We searched for the shear strain between [010] and [100] that brings the effective hole mass of SnSiO4 (Cmmm) to 1.517 mₑ within 0.008 mₑ, using PBEsol in VASP. No setting other than 0, +1.5, +3 and +4.5 % can be run.

The first run, at 0 %, gives 1.350 mₑ. With the first run at an extreme setting and its value too low, the search can only continue to one side. +3 % gives 1.405 mₑ. The step helped but fell short. A run further on, at +4.5 %, gives 1.517 mₑ. That matches 1.517 mₑ within tolerance, so the search stops here, after three runs.

The full sequence of runs is given below.

| strain (%) | hole mass (mₑ) |
|---|---|
| 0 | 1.350 |
| 3 | 1.405 |
| 4.5 | 1.517 |